Target volume per atom of LiPtF6 (R-3) and the corresponding biaxial strain in the (0001) plane

At what biaxial strain in the (0001) plane does LiPtF6 (R-3) have a volume per atom of 11.9 Å³, within 0.1 Å³? This is determined by calculation, using rSCAN in VASP. The settings that can be calculated are -0.75, 0, +0.75 and +1.5 %. Values in between cannot be run.

Starting at 0 %, the value obtained is 11.6 Å³. Because stretching a crystal usually gives it more volume, a value that is too low points towards +0.75 %. That setting is run next and yields 11.7 Å³. The last step went the right way but not far enough, so the next run was at +1.5 %. It gives 11.9 Å³. That is close enough to the target, and the search stops at this point.